The search covered 8 crystals of three elements, and the aim was an estimated Vickers hardness of 9.5 GPa, within 0.3 GPa. The estimated Vickers hardness was obtained for each candidate in turn with PET-OMAD-S in UPET 0.3.1.

Previous calculations supplied the bulk modulus of all candidates, which are set out in the following table.

```
candidate	bulk modulus (GPa)
AlBP2 (R3m)	104.24
In2AsP (I-42d)	59.41
GaIn3N4 (P-4m2)	140.10
Al3BP4 (P-43m)	96.57
Al4Sb3P (Pmm2)	56.28
GeSiC2 (P-4m2)	195.29
Si5Ge5Sn2 (Cm)	66.81
B4Sb3P (P-43m)	115.12
```

Earlier results for crystals of three elements had shown that those with a higher bulk modulus mostly had a higher estimated Vickers hardness, and this guided the choice.

The search began with GeSiC2, which gave 23.7 GPa. The value lay above the target. The next candidate therefore had a lower bulk modulus: Al3BP4, with 96.57 GPa, which gave 7.7 GPa. A linear estimate from the last two results placed the target near a bulk modulus of 107.68 GPa. The closest remaining candidate was AlBP2, with 104.24 GPa, which gave 9.6 GPa. This crystal matched the target, and the search was complete after three runs.